Finding a crystal with a given minimum direct gap among crystals of three elements

We searched 10 crystals of three elements for one with a minimum direct gap of 1.99 eV, within 0.06 eV, computing the minimum direct gap of each candidate in turn with LDA in SIESTA. The table below lists the volume per atom of each candidate, as known from earlier calculations.

| candidate | volume per atom (Å³) |
|---|---|
| MgBeO2 (P3m1) | 9.219 |
| Y2Ge2O5 (P-3m1) | 14.088 |
| Ga4B3P7 (Cm) | 15.868 |
| NaBrF (I4/mmm) | 17.834 |
| Ga3Sb2P (Imm2) | 25.152 |
| MgCdSe2 (P-4m2) | 26.666 |
| Cd2TeSe (Pmn2_1) | 30.478 |
| MgPb3S4 (R-3m) | 23.389 |
| MgZrO3 (I4/mcm) | 12.095 |
| GaAlP2 (R3m) | 20.110 |

For crystals of three elements, earlier results show a smaller minimum direct gap mostly where the volume per atom is larger, so this trend guides the search.

Starting with Ga4B3P7, we obtain 0.58 eV. The result is under the target, so the next choice was MgBeO2, with its smaller volume per atom of 9.219 Å³. It gives 4.65 eV. The last two results, taken on a straight line, call for a volume per atom near 13.565 Å³, and the best match remaining, Y2Ge2O5 with 14.088 Å³, gives 0.82 eV. Joining the last two results by a straight line suggests a volume per atom of roughly 12.601 Å³. The closest remaining candidate is MgZrO3, at 12.095 Å³, which yields 2.00 eV. That is close enough to the target, 1.99 eV, and the search ends with this crystal after four runs.